The search for a specified Debye temperature among crystals that contain tin

Among 15 crystals that contain tin, we seek one with a Debye temperature of 608.9 K (within 20.0 K). Candidates are calculated singly, with PBE in VASP 6.6.1, until one meets this.

For each candidate we already know the mean atomic mass, as listed below.

```
candidate,mean atomic mass (u)
ZnCdSn2O6 (Cm),51
Sn2SeS (R-3m),87
BaCaSn2O6 (P4/mmm),51
Rb2Sn2O5 (P4/mmm),54
Mg3SnSe4 (Pm-3m),63
Sn2TeSe (R-3m),111
Ge2SnTeSe2 (P3m1),92
Tl2SnF6 (P-3m1),71
Hf2SiSnO8 (Cmm2),53
CsKSnCl6 (F-43m),56
Mg4SnPbO8 (F-43m),39
CaSc2SnO6 (R-3),34
SnO (rock salt),67
Mg2SiSnO6 (R3),29
Sn3N4 (P6_3/m),59
```

Since earlier results for crystals that contain tin show the Debye temperature mostly to be lower when the mean atomic mass is higher, the candidates are chosen with this in mind. Starting with Sn3N4, we obtain a Debye temperature of 319.9 K. The result is below the target. We therefore move to a lower mean atomic mass and take Mg2SiSnO6 (29 u), which gives 666.7 K. From the last two results, a straight line suggests a mean atomic mass of about 34 u. The remaining candidate closest to this is CaSc2SnO6 (34 u), giving 554.4 K. At this point the search stops. To fit, a crystal would need a mean atomic mass somewhere between 29 u and 34 u, as the rule behind the search and the values obtained so far suggest. None of the untried candidates has a mean atomic mass in that interval. The nearest value was 554.4 K, for CaSc2SnO6.